Biaxial strain in the (110) plane as a means of setting the volume per atom of RbAlO2 (Fd-3m)

For RbAlO2 (Fd-3m), the biaxial strain in the (110) plane is sought that yields a volume per atom of 16.4 Å³, with a tolerance of 0.1 Å³. Answers are obtained from PBE calculations carried out with VASP 6.6.1. Runs could be performed exclusively at -1.5, 0, +1.5 and +3 %, and no intermediate settings were considered.

At 0 %, the first result is 16.7 Å³.

The value obtained so far is too high. Since stretching a crystal usually gives it more volume, the next run used -1.5 %, which gave 16.4 Å³.

With this result inside the tolerance, the search is complete after two runs in total.